The question is which of 9 films that contain copper has an electron affinity of 4.69 eV, within 0.09 eV. We calculate the electron affinity one candidate at a time, with HSE06 in VASP 6.6.1. The structures used here were not relaxed with the same method. They had been relaxed earlier with r2SCAN.

Earlier calculations give the band gap of each candidate, as listed below.

```
candidate          crystal structure    film  band gap (eV)
Cu2S(001)                   P4_32_12   7.8 Å           2.09
ZnCu2GeSe2S2(010)             Pmn2_1  13.2 Å           1.78
Cu2SiSe3(010)                     Cc   5.8 Å           0.46
CuCl(110)                zinc blende   7.5 Å           3.31
TlCuSe2(110)                   I-42d   6.2 Å           0.84
Rb2CuBr2Cl2(001)                Cmce  10.7 Å           2.22
CuI(110)                 zinc blende  12.6 Å           2.91
SrCuSb(11-20)               P6_3/mmc   6.7 Å           0.98
LaCuO2(11-20)                   R-3m   7.7 Å           3.44
```

In earlier results for films that contain copper, the band gap and the electron affinity mostly move in opposite directions: a larger band gap tends to come with a smaller electron affinity. This informs which candidate we take. Our first choice is SrCuSb(11-20). The result is 3.20 eV. Since the value is too low, we pick a candidate with a smaller band gap. That is Cu2SiSe3(010), at 0.46 eV, which yields 5.43 eV. The straight line through the two most recent results meets the target at a band gap near 0.63 eV. So TlCuSe2(110) is next, at 0.84 eV, and it gives 4.64 eV. This is the crystal we were looking for, and the search ends here.